### BaCoO2 (P3_121) and the share of Ba replaced by Sr needed for a target lattice parameter c

We look for the share of Ba replaced by Sr that brings the lattice parameter c of BaCoO2 (P3_121) to 6.5402 Å, within 0.0100 Å, using LDA calculations in the unnamed code. Only the settings 0, 33.3, 66.7 and 100 % are available for calculation.

Starting at 100 %, we get 6.4491 Å. No setting lies past the first one, and that first run gives a value that is too low. The search therefore turns to the remaining side and tries 66.7 %, which produces 6.4884 Å.

Fitting a straight line to the last two runs, we expect the target at about 23 %. The run at 33.3 %, the nearest setting, returns 6.5383 Å. This one is within the tolerance, and the search finishes.